The biaxial strain in its plane at which MoS2 (single layer) reaches a given minimum direct gap

The target is a minimum direct gap of 1.70 eV for MoS2 (single layer), within 0.02 eV. The setting to vary is the biaxial strain in its plane. Each run uses PBE in FLEUR. Before these calculations, the structures were relaxed with PBEsol. Runs are possible only at -1.6, -0.8, 0, +0.8 and +1.6 %.

At -0.8 %, the first run gives 1.91 eV. This is above the target. With only one run, the direction is unclear. So we also run at 0 %. The result is 1.81 eV.

A linear estimate from the last two runs gives about +0.88 %. The closest setting we can use is +0.8 %. The result is 1.71 eV. The value lies within the tolerance, so we stop.